Which of 9 crystals that contain vanadium has an elastic constant C11 of 511.4 GPa, within 10.0 GPa? The elastic constant C11 is calculated with PET-OMat-S in UPET, one candidate at a time.

For every candidate, the volume per atom is already available from previous calculations and is listed below.

```
candidate          volume per atom (Å³)
VSiC2 (P6_3mc)                     11.1
La2V2O7 (Fd-3m)                    12.9
VMoSi2C4 (P3m1)                    11.3
TiTaVC3 (P3m1)                     10.2
V3Al2WC2 (P3m1)                    12.4
Ti2VC2N (I4mm)                      9.6
VN (rock salt)                      8.8
La2VAlO6 (P4/mmm)                  11.8
VCrP2 (P-3m1)                      12.8
```

Guide for the choice: in earlier results for crystals that contain vanadium, the elastic constant C11 was mostly lower where the volume per atom was larger.

The calculation for V3Al2WC2, the first candidate, yields 328.3 GPa.

Since that is too low, Ti2VC2N, with a smaller volume per atom of 9.6 Å³, is next. Result: 506.2 GPa.

This crystal is the one sought, and the search ends here.